The aim is to find the share of B replaced by C at which the lattice parameter a of Cr2B (I4/mcm) reaches 5.0860 Å, within 0.0070 Å, using r2SCAN calculations in VASP 6.6.1. Runs are possible only at the following settings: 0, 25, 50, 75 and 100 %.

The search begins at 100 %, which gives 4.8509 Å. Too low at the extreme setting means the remaining settings are all on one side. The next run uses 50 % and returns 5.0316 Å. Using a straight line through the two latest results gives about 35 %, and the run at 25 %, the nearest setting, gives 5.0715 Å. Not far enough yet. Continuing in the same direction to 0 % gives 5.1047 Å. Neither 0 % nor 25 % is close enough, although these neighbouring settings give results on either side of 5.0860 Å. Of the two, 25 % is closer, at 5.0715 Å. A linear estimate between them reaches the target at roughly 14 %.